# Finding a crystal with the wanted maximum zone-centre phonon frequency without LO shift among crystals that contain indium

This page follows a search among 12 crystals that contain indium for a maximum zone-centre phonon frequency without LO shift of 220.63 cm⁻¹, within 20.00 cm⁻¹. Each candidate gets its own LDA calculation in Quantum ESPRESSO. Earlier calculations give the bulk modulus for every candidate, as the following table shows.

| candidate | bulk modulus (GPa) |
|---|---|
| In3As2P (I-4m2) | 63.72 |
| TiInAg2 (Heusler) | 134.67 |
| InAs (zinc blende) | 60.57 |
| AlIn2As3 (P-3m1) | 80.98 |
| In3AsP2 (I-4m2) | 67.64 |
| ScInN2 (C2/m) | 203.61 |
| InSb (zinc blende) | 46.94 |
| In2AsP (I-42d) | 65.51 |
| Al3GaIn2N6 (P3m1) | 234.74 |
| LiInO (P4/mmm) | 88.20 |
| InBN2 (P-4m2) | 233.44 |
| Sc2AlInN4 (P2/m) | 226.54 |

Among crystals that contain indium, a higher bulk modulus mostly goes with a higher maximum zone-centre phonon frequency without LO shift, according to earlier results. This guides which candidate we try. For Sc2AlInN4, the first candidate, we get 693.81 cm⁻¹. Since the value is too high, we try AlIn2As3, which has a lower bulk modulus (80.98 GPa). It gives 227.84 cm⁻¹. That makes this crystal the one we want, and we stop here.